## Finding the biaxial strain in the (001) plane that gives Al3CuP2Se2 (P-4m2) the right maximum zone-centre phonon frequency without LO shift

The aim here is to find the biaxial strain in the (001) plane at which the maximum zone-centre phonon frequency without LO shift of Al3CuP2Se2 (P-4m2) reaches 452.45 cm⁻¹, within 1.00 cm⁻¹. Calculations with PBEsol in Quantum ESPRESSO 7.5 provide the answer. Runs are available at -1, 0, +1 and +2 % and at no other settings.

To begin with, a run at 0 % gives 445.16 cm⁻¹. This result is below the target, and one run alone cannot show which way the setting should move, so the next run is made at -1 %, giving 452.94 cm⁻¹. This is within the tolerance of the target value, so no further runs are needed.